The search concerns which of 11 crystals that contain bismuth has a transverse speed of sound of 1.256 km/s to within 0.100 km/s. Candidates are evaluated one by one using MACE-MPA-0+D3(BJ) in MACE 0.3.16.

The following table gives the mean atomic mass of each candidate, which is known in advance.

```
candidate    structure  mean atomic mass (u)
Si4BiSb3O14       R-3m                  41.4
AgBiAsI            R3m                 129.7
YBiSbBrO4       I4/mmm                  70.4
GaBi3O6             R3                  79.3
KNaNbBiO6        F-43m                  46.0
Ba2BiSbO6        Fm-3m                  70.1
AlFeBi2O6           R3                  59.7
Ca2ScBiO6          R-3                  43.0
CdBi2O6         Pmn2_1                  69.6
CdBiBrO2        P2_1/m                  86.7
Al2In2Bi3P        Pmm2                 117.7
```

Among crystals that contain bismuth, a lower transverse speed of sound has mostly been found together with a higher mean atomic mass in earlier work. The selection is guided accordingly. Calculation of the first candidate, CdBiBrO2, gives 1.614 km/s. Since this result is too high, a crystal with a higher mean atomic mass is selected next: Al2In2Bi3P, with 117.7 u, which gives 1.496 km/s. The value exceeds the target, so a candidate with a higher mean atomic mass is chosen. For AgBiAsI (129.7 u), 1.046 km/s is obtained. The search was concluded without a match. Based on the results obtained and the selection rule applied, the sought crystal is expected to have a mean atomic mass between 117.7 u and 129.7 u, but no untried candidate falls within this interval. The closest result, 1.046 km/s, was obtained for AgBiAsI.